**The density of Sn4Se3S5 (Cm) as a function of biaxial strain in the (001) plane**

The search concerns Sn4Se3S5 (Cm) and asks which biaxial strain in the (001) plane brings its density to 4.968 g/cm³, within 0.006 g/cm³. The answer is obtained from PET-MAD-S 1.6+D3(BJ) calculations in UPET. Calculations are available only at 0, +0.75, +1.5 and +2.25 %.

Initially, a run is made at +2.25 %. It returns 4.887 g/cm³. Stretching a crystal usually lowers its density, as is known. As the value so far is too low, the search continues with +0.75 %, which produces 4.967 g/cm³. This satisfies the tolerance. The search therefore ends, having required two runs in total.